### Finding the share of B replaced by Al that gives BSb (zinc blende) a chosen mean nearest-neighbour distance

The question is which share of B replaced by Al brings the mean nearest-neighbour distance of BSb (zinc blende) to 2.41 Å, within 0.02 Å. Runs with PBEsol in VASP 6.6.1 are used to find it. Runs could be carried out at 0, 25, 50, 75 and 100 % and at no other setting.

The initial setting is 0 %. It gives 2.27 Å. The first run was made at an extreme setting. Its result was too low. This left only the settings on one side as candidates. The next choice was 25 %, which gave 2.36 Å. Drawing a straight line through the last two points places the target near 39 %. At 50 %, the nearest setting, the result is 2.42 Å. This result lies within the tolerance, so the search ends here.